### Target lattice parameter a for Hf2Sn2TeS7 (Cm) and the pressure that yields it

For Hf2Sn2TeS7 (Cm), the pressure is changed until the lattice parameter a comes to 12.3453 Å, within 0.0200 Å. Method: PET-OMAD-S. Program: UPET. Runs are available only at 0, 2, 4 and 6 GPa.

Run 1 at 0 GPa gives 12.7538 Å. The value is too high, and pressure usually shortens the lattice parameters. So 2 GPa comes next. It gives 12.5923 Å. The last step went the right way, but not far enough. The next run is at 6 GPa, further on. It gives 12.3561 Å. This is within the tolerance. The search ends.